InSb (zinc blende): strain along [001] under uniaxial stress needed for a given mean nearest-neighbour distance

Target: mean nearest-neighbour distance of 2.868 Å for InSb (zinc blende), within 0.001 Å. Setting to vary: strain along [001] under uniaxial stress. Calculations with PBE in VASP 6.6.1. We can compute at -2, -1, 0, +1 and +2 % and at no other settings.

Initial setting 0 %. Got 2.873 Å.

-2 % is next, because stretching a crystal usually moves its atoms apart and the value so far is too high. It gives 2.868 Å. This is within the tolerance of the target. The search ends.